The task is to find, among 10 silver-doped crystals, one whose change in volume per atom is -2.9 %, within 0.1 %. Candidates are calculated one after another with PET-MAD-S 1.6 in UPET. The table below lists the distance to the site's neighbours for each candidate, taken from earlier calculations.

```json
[
  {"candidate": "Mo", "crystal structure": "bcc", "defect": "Ag-doped, cell of 32 atoms", "mean distance to neighbours (Å)": 2.79},
  {"candidate": "Al2NiRu", "crystal structure": "P4/mmm", "defect": "Ag-doped, cell of 32 atoms", "mean distance to neighbours (Å)": 2.76},
  {"candidate": "Mg5Zn", "crystal structure": "P2/m", "defect": "Ag-doped, cell of 24 atoms", "mean distance to neighbours (Å)": 3.05},
  {"candidate": "MgRuSn4", "crystal structure": "I4/mcm", "defect": "Ag-doped, cell of 24 atoms", "mean distance to neighbours (Å)": 2.96},
  {"candidate": "CoSi2", "crystal structure": "fluorite", "defect": "Ag-doped, cell of 24 atoms", "mean distance to neighbours (Å)": 2.51},
  {"candidate": "Y", "crystal structure": "fcc", "defect": "Ag-doped, cell of 27 atoms", "mean distance to neighbours (Å)": 3.52},
  {"candidate": "TiAl3Cu", "crystal structure": "P3m1", "defect": "Ag-doped, cell of 30 atoms", "mean distance to neighbours (Å)": 2.74},
  {"candidate": "W", "crystal structure": "bcc", "defect": "Ag-doped, cell of 32 atoms", "mean distance to neighbours (Å)": 2.79},
  {"candidate": "Al3Ru4Mo", "crystal structure": "I4/mmm", "defect": "Ag-doped, cell of 32 atoms", "mean distance to neighbours (Å)": 2.69},
  {"candidate": "PtRu5", "crystal structure": "P-6m2", "defect": "Ag-doped, +1.5% biaxial strain in the (0001) plane, cell of 24 atoms", "mean distance to neighbours (Å)": 2.75}
]
```

We choose candidates with one rule in mind: in earlier results for silver-doped crystals, those with a larger distance to the site's neighbours mostly had a smaller change in volume per atom.

1. Candidate one: Ag-doped TiAl3Cu. Result: 1.7 %.
2. That result is too high, so a crystal with a larger distance to the site's neighbours comes next: Ag-doped Y, whose distance to the site's neighbours is 3.52 Å. It gives -2.9 %.

The value is within the tolerance, so the search ends with this crystal after two runs.